## Crystals of space group P4/mmm that contain bismuth: selection by density of states near the Fermi level

Among 8 crystals of space group P4/mmm that contain bismuth, a crystal with a density of states near the Fermi level of 0.449 states/eV per atom ± 0.005 states/eV per atom is sought. Candidates are calculated one by one with LDA in Elk. Lattice parameters and atomic positions come from an earlier relaxation with PBEsol.

Each candidate is listed with its mean atomic mass, which is already known.

| candidate | mean atomic mass (u) |
|---|---|
| NaBi | 116.0 |
| ZnSiBi2 | 127.9 |
| CsBi | 170.9 |
| InTlBi2 | 184.3 |
| GaTlBi2 | 173.0 |
| TlAuBi2 | 204.8 |
| AlTlBi2 | 162.3 |
| LiBi | 108.0 |

Trend for crystals of space group P4/mmm that contain bismuth from earlier results: higher mean atomic mass, mostly higher density of states near the Fermi level. The search follows this trend.

1. First, TlAuBi2 is calculated, giving 0.509 states/eV per atom.
2. The value is above the target. The next candidate, GaTlBi2, has a lower mean atomic mass (173.0 u) and gives 0.450 states/eV per atom.

This is within the tolerance of the target, so this crystal is the one sought.